At which number of layers does the band gap of In2SeS (R3m) come to 1.6 eV, within 0.1 eV? This question is addressed by r2SCAN+D3(BJ) calculations performed with the unnamed plane-wave code. The settings considered here are limited to 1, 2, 3 and 4 layers.

At 1 layer, the first run returns 2.1 eV.

With the extreme setting yielding an excessive value in the first run, the remaining candidates all lie on a single side. The subsequent calculation at 2 layers returns 1.6 eV. Agreement with 1.6 eV is thus achieved within the tolerance, concluding the search after two runs.